This section follows a search for the biaxial strain in the (001) plane that brings the volume per atom of Ba3B2N4 (P2_12_12_1) to 19.175 Å³, with a tolerance of 0.020 Å³, based on PBEsol runs in the unnamed code. Runs are available at 0, +0.8, +1.6 and +2.4 % and at no other settings, which means the setting in question can only be one of these.

The initial run is made at 0 % and gives 18.716 Å³. It is known that stretching a crystal usually gives it more volume. With the current value too low, this pointed the search toward +0.8 %, and the run there gave 18.861 Å³. From a straight line through the last two runs, the target should be reached at about +2.53 %. The next run is therefore made at +2.4 %, the nearest setting available, and gives 19.166 Å³. The result is within the tolerance of the target, which concludes the search.